Among 12 crystals of space group P-3m1, a crystal is sought whose density is 4.695 g/cm³, to within 0.200 g/cm³. For this purpose the density is calculated candidate by candidate with r2SCAN+rVV10 using VASP 6.6.1. The table below lists the known mean atomic mass of each candidate.

```json
[
  {"candidate": "CdH2O2", "mean atomic mass (u)": 29.28},
  {"candidate": "PtPb2", "mean atomic mass (u)": 203.16},
  {"candidate": "HfSeS", "mean atomic mass (u)": 96.51},
  {"candidate": "Rb2Al2Sb2O7", "mean atomic mass (u)": 44.65},
  {"candidate": "In2Ge2Te5", "mean atomic mass (u)": 112.54},
  {"candidate": "PtSnS4", "mean atomic mass (u)": 73.67},
  {"candidate": "Pb3Te2Se", "mean atomic mass (u)": 159.30},
  {"candidate": "NbSnSe2S2", "mean atomic mass (u)": 72.28},
  {"candidate": "HfTiS4", "mean atomic mass (u)": 59.10},
  {"candidate": "Ga2Pb2Te5", "mean atomic mass (u)": 132.43},
  {"candidate": "SiGe3", "mean atomic mass (u)": 61.49},
  {"candidate": "GeH", "mean atomic mass (u)": 36.82}
]
```

Earlier results for crystals of space group P-3m1 show that those with a higher mean atomic mass mostly have a higher density. This is used to guide the choice of candidates. The first candidate is PtSnS4, for which a density of 5.839 g/cm³ is obtained. This result is too high, so a crystal with a lower mean atomic mass is taken next: Rb2Al2Sb2O7, with a mean atomic mass of 44.65 u. It gives 4.181 g/cm³. From a straight line through the two most recent results, a mean atomic mass of about 53.65 u is expected to meet the target. The next candidate is HfTiS4, whose mean atomic mass of 59.10 u comes closest, and the result is 4.716 g/cm³. This crystal is therefore the one that was sought, and the search ends.